This search goes through 11 films that contain zirconium looking for a surface energy of 1.983 J/m² (tolerance 0.060 J/m²). Each candidate is calculated on its own, using r2SCAN+rVV10 in the unnamed code.

Below is the mean nearest-neighbour distance per candidate, as found in earlier calculations.

```
candidate,crystal structure,film,mean nearest-neighbour distance (Å)
ZrFe6Ge4(0001),R-3m,6.6 Å,2.575
ZrSiO4(101),I4_1/a,12.9 Å,1.716
Zr2TaSiC4(11-20),P3m1,8.5 Å,2.004
ZrO2(100),Pca2_1,13.3 Å,2.020
ZrTi3O8(010),Cmmm,10.0 Å,1.909
ZrRuP(001),Pnma,7.3 Å,2.476
ZrTi5N6(100),C2/m,6.4 Å,2.091
ZrNi2Si2(100),I4/mmm,11.2 Å,2.344
ZrZnN2(11-20),P3m1,8.2 Å,1.964
ZrAg(001),P4/nmm,19.6 Å,2.885
ZrTiO4(100),Pmma,5.8 Å,1.916
```

The choice is guided by earlier results for films that contain zirconium, where a larger mean nearest-neighbour distance mostly came with a higher surface energy.

1. We started with ZrNi2Si2(100). Its surface energy comes out at 2.677 J/m².
2. The last result is above the target, so the search moves to a smaller mean nearest-neighbour distance. ZrTi3O8(010), with 1.909 Å, gives 1.188 J/m².
3. Linear estimate: a mean nearest-neighbour distance of about 2.141 Å. The nearest remaining candidate is ZrTi5N6(100) at 2.091 Å, which gives 1.992 J/m².

So this crystal is the one the search was after. Done after three runs.